Finding the strain along [0001] under uniaxial stress that gives Sc2AlIn2N5 (R3m) a set volume per atom

For Sc2AlIn2N5 (R3m), we search for the strain along [0001] under uniaxial stress that brings the volume per atom to 11.09 Å³. A result within 0.01 Å³ counts as a match. The method is PET-OMAD-S, and the program is UPET. The runs are limited to -2.25, -1.5, -0.75 and 0 %.

The first run is at 0 %. It gives 11.14 Å³.

The result was too high, so the setting had to change. From physics, stretching a crystal usually gives it more volume. This points to −1.5 %, which gave 11.03 Å³.

From the last two runs, a straight line puts the target near −0.68 %. We use −0.75 %, which is nearest. This gives 11.09 Å³.

So the target of 11.09 Å³ is met within the tolerance. It took three runs.